The aim is to find the pressure at which Co4Si3Ge (R3) has a volume per atom of 11.07 Å³, to within 0.02 Å³. Calculations were performed with PBE+rVV10L using VASP. The search is restricted to the computed settings, namely 0, 2.5, 5 and 7.5 GPa.

The run at 0 GPa, the first of the series, gives 11.19 Å³. As pressure lowers the volume per atom, and the value obtained so far was too high, the search continued with 5 GPa. The result was 10.94 Å³. A straight line through the last two runs reaches the target at about 2.4 GPa. The nearest available setting is 2.5 GPa, which gives 11.06 Å³. This is within the tolerance, and the search ends here.